Locating the thickness of a film with (11-20) faces at which TiWN2 (P-6m2) attains a given mean nearest-neighbour distance

The aim of this series is to determine at which thickness of a film with (11-20) faces the mean nearest-neighbour distance of TiWN2 (P-6m2) reaches 2.0539 Å, within 0.0020 Å. Calculations with MACE-MPA-0 in MACE are used to answer this. The available settings are limited to 4.3, 5.7, 7.1 and 8.5 Å, and calculations at intermediate values are not possible.

The initial run was made at 4.3 Å and produced 2.0061 Å.
The starting setting was the most extreme one available. Its value fell short of the target. Settings on the far side do not exist, so the search moved the other way. With 7.1 Å, the value is 2.0429 Å.
The direction of the last step was correct, but its size was not sufficient. Proceeding further to 8.5 Å gave 2.0528 Å.
The result is within the tolerance, so no further runs are required.